**Worked solution: matching the volume per atom of In3AuSn (Cm) by choice of biaxial strain in the (001) plane**

Question: for which biaxial strain in the (001) plane is the volume per atom of In3AuSn (Cm) equal to 23.760 Å³, within 0.050 Å³? I settle it with calculations at the PBEsol level in VASP. I can only carry out calculations at -2.4, -1.2, 0, +1.2 and +2.4 % and at no other setting.

Starting at 0 %, I get 24.015 Å³. −1.2 % is the next setting I try, because the value is too high and stretching a crystal usually gives it more volume. It yields 23.792 Å³. I am now within the tolerance of the target and stop after two runs.